For AlInSbP (Pmm2), we search for the pressure that brings the volume per atom to 26.5 Å³. A result within 0.1 Å³ counts as a match. The method is PBEsol, and the program is VASP. Only the following settings are possible for the runs: 0, 0.5, 1 and 2 GPa.

The first result, at 0.5 GPa, is 26.8 Å³. The result was too high, so the setting had to change. From physics, pressure lowers the volume per atom. This points to 1 GPa, which gave 26.5 Å³. That is close enough to the target of 26.5 Å³. The search stops here.